Sought: which of 13 point defects in crystals that contain cadmium has a change in volume per atom of -1.91 %, within 0.10 %. The change in volume per atom is calculated with PBEsol in VASP 6.6.1, one candidate at a time.

Values of distance to the site's neighbours from earlier calculations are given for each candidate in the table below.

```
candidate	crystal structure	defect	mean distance to neighbours (Å)
Cd3HgSeS3	R3m	Ga-doped, cell of 32 atoms	2.383
CdHgSeS	R3m	Te-doped, cell of 28 atoms	2.770
Cd3Hg2Te3Se2	R3m	Ag-doped, cell of 30 atoms	2.699
CdZnS2	P3m1	Ag-doped, cell of 36 atoms	2.451
MgZn2Cd3O6	P3m1	Al-doped, cell of 36 atoms	1.821
TiCdH3F3	Pmmm	16.7% O	1.675
Cd3TeSe2	P3m1	8.33% Sb	2.740
K2CdSe2O6	R-3m	12.5% Sr	2.822
MgZn2CdO4	Amm2	Mn-doped, cell of 32 atoms	2.008
SrGa2CdPd	Cmme	Mg-doped, cell of 30 atoms	2.952
TiCdAsP	R3m	12.5% O	2.392
MgCdSeS	Pmm2	N-doped, cell of 24 atoms	2.004
Cd3Te2Se	P3m1	I-doped, cell of 36 atoms	3.062
```

Among point defects in crystals that contain cadmium, a larger distance to the site's neighbours has mostly gone with a larger change in volume per atom in earlier results. The choice is guided by this. For Ga-doped Cd3HgSeS3, taken first, the change in volume per atom is -0.56 %. To bring the result down, Mn-doped MgZn2CdO4 is calculated next, with a smaller distance to the site's neighbours of 2.008 Å. It gives 0.30 %. The result for Mn-doped MgZn2CdO4 moved away from the target, against the rule of thumb. So the distance to the site's neighbours is not all that counts. The search continues. Since the last value exceeds the target, a candidate with a smaller distance to the site's neighbours is chosen. TiCdH3F3 with 16.7% O (1.675 Å) gives -1.97 %. The target is met by TiCdH3F3 with 16.7% O, at -1.97 %. The search ends after three runs.